Search over thickness of a film with (11-20) faces for a wanted band gap of MgZnSe2 (R3m)

The band gap of MgZnSe2 (R3m) is to reach 3.782 eV within 0.020 eV. The thickness of a film with (11-20) faces needed is found by calculations with GLLB-SC in GPAW. Structures were relaxed beforehand with PBEsol. Runs are possible only at 6.1, 8.2, 10.2 and 12.2 Å.

First run at 8.2 Å gives 4.133 eV. Too high. One run does not show which way to go, so a second run at 12.2 Å: 3.792 eV. That matches 3.782 eV within tolerance, and the search stops here, after two runs.